Target: a volume per atom of 16.34 Å³ for BaCu2O2 (I4_1/amd), within 0.03 Å³. The biaxial strain in the (100) plane is varied in CHGNet 0.3.0 runs with the chgnet package. Runs are possible only at -4.5, -3, -1.5 and 0 %.

Starting at −4.5 % gives 16.21 Å³. The value so far is too low. Since stretching a crystal usually gives it more volume, the next run uses −1.5 %, which gives 16.58 Å³.

Drawing a straight line through the last two results puts the target near −3.4 %. The closest available setting is −3 %, which gives 16.35 Å³. The target, 16.34 Å³, is reached within tolerance, so the search ends here after three runs.